At which biaxial strain in the (0001) plane does the Fermi velocity of YSc (WC type) come to 2.352 ×10⁵ m/s, within 0.010 ×10⁵ m/s? We answered this with SCAN calculations in VASP 6.6.1. Only -2.4, -1.2, 0 and +2.4 % are available as settings for the runs.

Starting at 0 %, we obtain 2.430 ×10⁵ m/s. The value exceeds the target. A second run at +2.4 % gives 2.492 ×10⁵ m/s. From a straight line through the last two results, the target lies at about -3.0 %. At -2.4 %, the closest setting, the value is 2.311 ×10⁵ m/s. The linear estimate is -1.3 %. The nearest setting we can use is -1.2 %. It gives 2.378 ×10⁵ m/s. -2.4 % and -1.2 % are adjacent settings, and the target of 2.352 ×10⁵ m/s falls between their results. Neither result lies within the tolerance. The search therefore ends without a match. The nearest result is 2.378 ×10⁵ m/s, from -1.2 %. By linear interpolation, the target would be reached near -1.7 %.